Search over biaxial strain in the (001) plane for a target volume per atom of AlGaAg2S4 (I-4)

The task is to find the biaxial strain in the (001) plane at which the volume per atom of AlGaAg2S4 (I-4) reaches 21.157 Å³, within 0.010 Å³. This is determined by calculations with WC in SIESTA. Calculations are available only at the following settings: 0, +0.8, +1.6 and +2.4 %.

The search starts at +2.4 %, with a result of 21.214 Å³.

Stretching a crystal usually gives it more volume, and the value so far is too high. The next run accordingly uses +0.8 % and yields 21.090 Å³.

The linear estimate is +1.66 %. The next run is therefore at +1.6 %, and it gives 21.156 Å³.

This meets the target of 21.157 Å³ within the tolerance, and the search stops here.